This search covers 9 crystals of two elements and targets a minimum direct gap of 1.72 eV within 0.10 eV. The minimum direct gap is calculated for each candidate in turn, with PW91 in FLEUR MaX-R8.1. We used structures previously relaxed at the rev-vdW-DF2 level.

The candidates and their known mean atomic mass are as follows.

| candidate | structure | mean atomic mass (u) |
|---|---|---|
| PbO | P4/nmm | 111.6 |
| BN | Fmm2 | 12.4 |
| MoTe2 | P6_3/mmc | 117.0 |
| GaN | P6_3/mmc | 41.9 |
| SnSe | Pnma | 98.8 |
| BN | P6_3/mmc | 12.4 |
| SnO | Cmc2_1 | 67.4 |
| BN | P-6m2 | 12.4 |
| GeS | Pnma | 52.3 |

Among crystals of two elements, a higher mean atomic mass has mostly gone with a smaller minimum direct gap in earlier results. We use this to pick candidates.

1. The first result, for BN (P6_3/mmc), is 3.55 eV.
2. To bring the value down, the search moves to a higher mean atomic mass and takes SnO (67.4 u), which gives 1.66 eV.

The search ends here, since this crystal is the one that matches 1.72 eV.